The aim is to find, among 13 crystals that contain silicon, one with an elastic constant C11 of 121 GPa (tolerance 10 GPa). Candidates are calculated one by one using PET-MAD-S 1.6 in UPET 0.3.1. Values of formation energy from earlier calculations are listed for every candidate below.

```
candidate	formation energy (eV/atom)
ZnSiN2 (P3m1)	-0.6808
LuRu3Si2 (P6/mmm)	-0.6563
TiNbSiC (R3m)	-0.6971
TiNbSi2 (P4/mmm)	-0.3842
NbSiC2 (R3m)	-0.0195
SiPb3 (P3m1)	0.3548
W2SiC (P-6m2)	-0.0771
NaSiSn (P4/nmm)	0.1159
Si3Ge5Sn2 (I-4m2)	0.0597
Si6SnPb (R3m)	0.2189
Si5Pb3 (P3m1)	0.3227
Ti3AlSi (Pm-3m)	0.0779
BSi2As (I-42d)	-0.0950
```

For crystals that contain silicon, earlier results link a higher formation energy to a lower elastic constant C11 in most cases, so candidates were chosen with this in mind.

The first candidate is ZnSiN2, with an elastic constant C11 of 336 GPa. To bring the value down, a candidate with a higher formation energy is needed. NbSiC2, whose formation energy is -0.0195 eV/atom, gives 348 GPa. The rule of thumb fails for NbSiC2: its result is further from the target than before. Formation energy therefore cannot be the only factor, and the search continues. As the result exceeds the target, the next candidate has a higher formation energy. SiPb3 (0.3548 eV/atom) yields 56 GPa. Draw a straight line through the last two results. It reaches the target near a formation energy of 0.2715 eV/atom. The closest remaining candidate is Si5Pb3 (0.3227 eV/atom), and it gives 82 GPa. As the result falls short of the target, the next candidate has a lower formation energy. Si6SnPb (0.2189 eV/atom) yields 126 GPa. This crystal is therefore the one sought, and the search ends here.